Target: a shear modulus of 199 GPa, within 5 GPa. Candidates: 9 crystals of three elements. Method: PET-OMAD-S in UPET, one candidate per run.

Values of volume per atom for each candidate, from earlier calculations, are listed below.

| candidate | volume per atom (Å³) |
|---|---|
| NaNbO2 (P6_3/mmc) | 10.87 |
| ScHfB4 (Pmmm) | 9.77 |
| Li2AgPb (F-43m) | 18.25 |
| Sc2AsP (P4/mmm) | 18.99 |
| Zr8C7N (Fm-3m) | 12.60 |
| Ti2NbAl5 (Pmm2) | 15.75 |
| AlRu2Ge (P4/mmm) | 13.17 |
| CaHgAs (P-62m) | 23.32 |
| CuAg3Ru4 (R-3m) | 14.29 |

Earlier results for crystals of three elements show that those with a larger volume per atom mostly have a lower shear modulus. This guides the choice of candidates.

For Zr8C7N, the first candidate, the calculated shear modulus is 147 GPa.

Too low. Moving to a smaller volume per atom, the next run is ScHfB4 (volume per atom 9.77 Å³), with a result of 200 GPa.

The result matches the target, which identifies this crystal as the one sought and ends the search.